**Band gap of Si5Ge3 (P3m1) and the biaxial strain in the (0001) plane required for a given value**

At what biaxial strain in the (0001) plane does the band gap of Si5Ge3 (P3m1) reach 0.490 eV, within 0.007 eV? Calculations with PBE in PySCF are used to answer this. Structural relaxation had been carried out earlier with PBEsol. The available runs are limited to the settings -1.5, -1, -0.5 and 0 %.

A first run at 0 % gives 0.510 eV. At the extreme setting used first, the value was too high. This leaves only the settings on one side to be tried. The run at −1 % gives 0.428 eV. The results at −1 % and 0 % lie on either side of the target. A run at the intermediate setting −0.5 % gives 0.487 eV. This falls within the tolerance of the target, so the search ends. The runs, interpolated, put exactly 0.490 eV at a setting of about −0.435 %.